Among 12 crystals that contain sulfur, we looked for a density of 5.147 g/cm³ to within 0.100 g/cm³, calculating one candidate at a time with PBE+D3(BJ) in VASP 6.6.1.

We used the known mean atomic mass of the candidates, listed here.

| candidate | structure | mean atomic mass (u) |
|---|---|---|
| HfPt3Se5S3 | Pm | 104.6 |
| Bi2TeSeS | P2_1/m | 131.3 |
| WMoSe3S | Cm | 91.5 |
| TaNbPdS6 | Cm | 63.6 |
| ReWMo2S8 | P3m1 | 68.2 |
| NaHS | P4/nmm | 18.7 |
| VSnS4 | P2/m | 49.6 |
| GeSnSeS3 | Pm | 61.1 |
| AlGaIn4Se3S3 | Cm | 74.1 |
| ZrWMo2S8 | Pmm2 | 60.3 |
| Hf2Te2SeS | P3m1 | 120.5 |
| VReS4 | P-3m1 | 60.9 |

Earlier results had shown that, for crystals that contain sulfur, the mean atomic mass and density mostly rise together, a higher mean atomic mass going with a higher density. This informed the choice. The first candidate was NaHS, and its density came out as 1.746 g/cm³. Too low. The next candidate, AlGaIn4Se3S3, had a higher mean atomic mass of 74.1 u and came out at 5.203 g/cm³. So this was the crystal in question, found after two runs.